## Si2Pb (C2/m): finding the biaxial strain in the (001) plane that gives a chosen density

We seek the biaxial strain in the (001) plane at which the density of Si2Pb (C2/m) comes to 5.52 g/cm³, within 0.01 g/cm³. Each run is a calculation with PBE in Quantum ESPRESSO 7.5. Only the settings -1.6, -0.8, 0, +0.8 and +1.6 % can be computed.

A first calculation at 0 % gives 5.50 g/cm³.

At this stage the value is too low. Because stretching a crystal usually lowers its density, the search moves to -0.8 %. The result is 5.55 g/cm³. The search ends without a setting that meets the tolerance. The target of 5.52 g/cm³ is bracketed by the results for -0.8 % and 0 %, which are neighbours. Of these, 0 % comes closest, with 5.50 g/cm³. Between the two results, a straight line meets the target near -0.32 %.